Looking through single layers for a target electron affinity

To find, among 12 single layers, the one with an electron affinity of 1.0 eV, within 0.2 eV, I calculated the candidates one by one using vdW-DF-cx in SIESTA 5.4.2.

Each candidate's band gap was already available from earlier calculations, and the table below lists them.

| candidate | band gap (eV) |
|---|---|
| MnBi2Te4 | 0.840 |
| CdI2 | 2.486 |
| HfS2 | 1.133 |
| LaIO | 3.435 |
| BN | 4.548 |
| PtSnS4 | 1.182 |
| ZrNCl | 1.824 |
| InSe | 1.704 |
| InF | 2.251 |
| ScHO2 | 4.572 |
| MoTe2 | 1.109 |
| ZrMo2O8 | 3.064 |

Since earlier results for single layers show that a larger band gap mostly comes with a smaller electron affinity, I let this guide the choice. The search began with BN, at 1.5 eV. That is too high, so next I took a crystal with a larger band gap: ScHO2, whose band gap is 4.572 eV. It gave 1.0 eV. That makes this crystal the one being looked for, and the search stops here.